This section seeks, among 15 crystals that contain silicon, a crystal whose band gap equals 5.817 eV to within 0.200 eV, with each candidate calculated in turn using AM05 as implemented in VASP 6.6.1.

The mean nearest-neighbour distance of each candidate, known from earlier calculations, is listed in the following table.

```
candidate                  mean nearest-neighbour distance (Å)
Ga2SiGeO7 (Cm)                                          1.7190
Pd2SiGe (P4/mmm)                                        2.6083
SiO2 (P6_222)                                           1.6177
SrSiAs (R3)                                             2.6808
HfNiSi (half-Heusler)                                   2.4741
SiGe3 (P-4m2)                                           2.4288
Pt4Si3Ge (Cmc2_1)                                       2.4307
Hf4TiSiGeSnO16 (Pmmm)                                   1.9305
Si3GeO8 (Pmmm)                                          1.7871
SiGeO4 (I-4)                                            1.6534
SiGe (P-6m2)                                            2.3796
NiPd3Si8 (Pm-3m)                                        2.3890
Si3GeO8 (C2)                                            1.6339
SiGe4Sn3 (Fmm2)                                         2.5271
SrSiO3 (cubic perovskite)                               1.9813
```

Earlier results for crystals that contain silicon show that those with a larger mean nearest-neighbour distance mostly have a smaller band gap, and this trend guides the choice of candidates.

The search begins with Si3GeO8 (Pmmm), whose band gap comes out as 3.784 eV. The result lies below the target, so the next candidate should have a smaller mean nearest-neighbour distance. This is SiO2, whose mean nearest-neighbour distance is 1.6177 Å, and it yields 5.699 eV. This crystal is therefore the one that was sought, and the search ends here.